Here we search among 8 crystals of space group P-3m1 for a Debye temperature of 325 K. A result within 10 K counts as a match. We calculate the candidates one after another with PBEsol in VASP. Earlier calculations give us the mean nearest-neighbour distance of every candidate. These values are collected in the following table.

```
candidate  mean nearest-neighbour distance (Å)
Sr3SeS2                                  3.015
SrAl2H2                                  1.909
Ti2TaC2N                                 2.150
Li6I3N                                   2.456
K2GeF6                                   2.046
Sn3TeSe2                                 3.008
Sc3C2F                                   2.264
AuRhSn2                                  2.698
```

Let us use what is already known about crystals of space group P-3m1. For these crystals, earlier results show that a larger mean nearest-neighbour distance mostly comes with a lower Debye temperature, and this helps us decide which candidate to try.

We start with AuRhSn2, whose Debye temperature comes out as 229 K. Too low, so next comes Li6I3N with a smaller mean nearest-neighbour distance of 2.456 Å, giving 268 K. From a straight line through the two most recent results, we aim for a mean nearest-neighbour distance of about 2.102 Å. The nearest candidate left is Ti2TaC2N, at 2.150 Å, and the calculation gives 757 K. The result is above the target. Moving to a larger mean nearest-neighbour distance leads to Sc3C2F, whose mean nearest-neighbour distance is 2.264 Å. The calculation gives 583 K. The search has now run its course without finding the crystal it was looking for. Based on the results and the rule we followed, the mean nearest-neighbour distance of that crystal should lie between 2.264 Å and 2.456 Å. The remaining candidates all lie outside this range. For reference, the closest result was that of Li6I3N, at 268 K.